This section looks for one among 13 crystals that contain magnesium with a transverse speed of sound of 2.69 km/s, within 0.10 km/s. Candidates are calculated one at a time with SevenNet-l3i5 in SevenNet. For each candidate, the mean nearest-neighbour distance is already known from earlier calculations. The following table gives these values.

| candidate | mean nearest-neighbour distance (Å) |
|---|---|
| MgZn2CdO4 (Amm2) | 2.0163 |
| MgAl4SnO8 (C2/m) | 1.9055 |
| Mg3ZnSe4 (P4/mmm) | 2.7161 |
| MgMnCo2Ag2 (P2_1/m) | 2.5144 |
| Mg2Zn4CdSnO8 (P1) | 2.0283 |
| Mg3Zn4O7 (R3m) | 1.9986 |
| KMgF3 (cubic perovskite) | 2.1940 |
| Mg3Cd2Te3Se2 (Cm) | 2.6947 |
| MgZnGe4O10 (Amm2) | 1.8843 |
| Mg2Pt (P6_222) | 2.7403 |
| MgSiAs2 (I-42d) | 2.4499 |
| MgSc3ZnAlO8 (R3m) | 2.0063 |
| LaLuMgGe2 (Cmmm) | 2.8133 |

For crystals that contain magnesium, a larger mean nearest-neighbour distance mostly goes with a lower transverse speed of sound. The search uses this as a guide.

First, Mg3Zn4O7 is calculated. The result is 3.14 km/s. This is too high. So the next candidate should have a larger mean nearest-neighbour distance. It is KMgF3, with a mean nearest-neighbour distance of 2.1940 Å. It gives 3.78 km/s. The value for KMgF3 does not follow the rule of thumb. It moved away from the target. Other factors besides the mean nearest-neighbour distance matter. The search continues. Since the result is too high, the next candidate has a larger mean nearest-neighbour distance. This is Mg3ZnSe4, at 2.7161 Å, and it gives 2.70 km/s. So this crystal meets the target of 2.69 km/s. The search stops.